### Finding the biaxial strain in the (001) plane that gives BeTe (zinc blende) a chosen density

Using GFN1-xTB in tblite, we look for the biaxial strain in the (001) plane that brings the density of BeTe (zinc blende) to 5.232 g/cm³, within 0.009 g/cm³. We can run calculations at 0, +0.75, +1.5 and +2.25 % and at no other settings.

Starting at 0 %, the result is 5.296 g/cm³. The value so far is too high. Since stretching a crystal usually lowers its density, the next run moves to +0.75 %, which gives 5.251 g/cm³. Right direction, not far enough: the next run goes on to +1.5 % and gives 5.207 g/cm³. The search ends without a match. +0.75 % and +1.5 % are adjacent settings whose results bracket 5.232 g/cm³, yet both fall outside the tolerance. +0.75 % comes closest, giving 5.251 g/cm³. Interpolating linearly between them puts the target at roughly +1.07 %.